**Searching crystals of space group R3 for a given density**

We search 10 crystals of space group R3 for a density of 11.3 g/cm³, within 0.3 g/cm³, calculating one candidate after another with TPSS in VASP.

The mean atomic mass of each candidate is already known and listed here.

<table>
<tr><th>candidate</th><th>mean atomic mass (u)</th></tr>
<tr><td>Zr3Si3N8</td><td>33.6</td></tr>
<tr><td>Sc2GaInO6</td><td>37.0</td></tr>
<tr><td>Sc2AlGaO6</td><td>28.3</td></tr>
<tr><td>ZnCd5Se6</td><td>91.8</td></tr>
<tr><td>Al4NiPt3</td><td>94.0</td></tr>
<tr><td>Nb2V3WC3</td><td>62.1</td></tr>
<tr><td>AlGa5N6</td><td>38.3</td></tr>
<tr><td>Al4Pt3Rh</td><td>99.5</td></tr>
<tr><td>ScAlGa2O6</td><td>30.7</td></tr>
<tr><td>NbV3W2C3</td><td>72.2</td></tr>
</table>

We can use what is known for crystals of space group R3. In earlier results, those with a higher mean atomic mass mostly had a higher density, so that is how we pick.

The first calculation, for Sc2GaInO6, gives a density of 5.3 g/cm³.

The result falls short, so we pick Al4Pt3Rh, whose mean atomic mass is higher at 99.5 u. We get 11.4 g/cm³.

The search stops with this crystal, since it is the one we were looking for.